# Picking from crystals that contain oxygen by elastic constant C11

The question now is which of 13 crystals that contain oxygen has an elastic constant C11 of 267 GPa, to within 10 GPa. I calculate the elastic constant C11 with PBE in Quantum ESPRESSO 7.5, one candidate at a time. From earlier calculations I already know the formation energy of each candidate:

| candidate | formation energy (eV/atom) |
|---|---|
| HfGeO4 (P-42_1m) | -2.48 |
| Ti2SnPbO6 (P4mm) | -2.30 |
| ZnO (wurtzite) | -1.42 |
| ZnO (rock salt) | -1.27 |
| SnSiO4 (F-43m) | -1.93 |
| SiO2 (P3_221) | -2.79 |
| RbIO4 (F-43m) | -0.61 |
| SnO2 (P3_121) | -1.26 |
| MgGa4CdO8 (F-43m) | -1.85 |
| TiWO4 (I-4m2) | -2.36 |
| ZrHfPb2O6 (P4/mmm) | -2.48 |
| YTiO3 (cubic perovskite) | -2.95 |
| SiPbO4 (F-43m) | -1.43 |

Among crystals that contain oxygen, a higher formation energy has mostly gone with a lower elastic constant C11 in earlier results, so I let that steer the search. For SnSiO4, the first candidate, I find 119 GPa. Too low, then. I move to HfGeO4, whose formation energy is lower at -2.48 eV/atom, and get 262 GPa. That is within the tolerance, so this is the crystal I was looking for.